**Share of Ho replaced by Y and the net spin moment per atom of HoN (rock salt)**

Target: a net spin moment per atom of 2.1 μB (within 0.1 μB) for HoN (rock salt). The share of Ho replaced by Y is varied and each setting is calculated with HSEsol in the unnamed plane-wave code. The crystal structures were relaxed beforehand with PBEsol. Calculations are available only at 0, 25, 50 and 75 %.

The first run, at 50 %, gives 1.0 μB. This is too low, and one run does not show which way to go, so a second run is made at 75 %. It gives 0.5 μB. The change moved away from the target. A run on the other side, at 25 %, gives 1.5 μB. Since the last step fell short in the right direction, the search moves on to 0 %. The result is 2.0 μB. This satisfies the tolerance. No more settings are tried.